Here is the question. At which biaxial strain in the (0001) plane does the mean nearest-neighbour distance of MoS2 (R3m) reach 2.4090 Å, within 0.0008 Å? We answer it with PBE+D3(BJ) calculations in VASP. The catch is that runs exist for 0, +0.75, +1.5 and +2.25 % and for nothing in between.

The search begins at 0 %, which gives 2.3987 Å.

The value came out too low. What we know is that stretching a crystal usually moves its atoms apart. So +1.5 % is the sensible next step. It gives 2.4093 Å.

That result falls inside the tolerance. The search ends here, with two runs in total.

An interpolation between the runs puts exactly 2.4090 Å at roughly +1.458 %.